The aim is to find the biaxial strain in the (001) plane at which SnS2 (Fd-3m) has a density of 4.07 g/cm³, within 0.01 g/cm³. The runs use PBE in Quantum ESPRESSO. The possible settings are 0, +0.75, +1.5 and +2.25 %. Values between them were not calculated.

At 0 %, the first result is 4.14 g/cm³.

The last result was too high. In general, stretching a crystal usually lowers its density. This led to +1.5 % as the next setting, with a result of 4.07 g/cm³.

This is within the tolerance, and the search ended.